At which biaxial strain in the (0001) plane does the density of TaCuN2 (R-3m) come to 9.20 g/cm³, within 0.03 g/cm³? This is determined from MACE-MPA-0 calculations carried out in MACE. Only the settings -2.4, -1.2, 0, +1.2 and +2.4 % are accessible to the calculations.

The search begins at 0 %, where the value is 8.89 g/cm³.
The current value is too low. It is known that stretching a crystal usually lowers its density. The search therefore moves to -1.2 %, which yields 9.05 g/cm³.
A straight line through the last two runs reaches the target at about -2.3 %. The nearest available setting, -2.4 %, gives 9.22 g/cm³.
The result is within the tolerance, so the search is complete after three runs.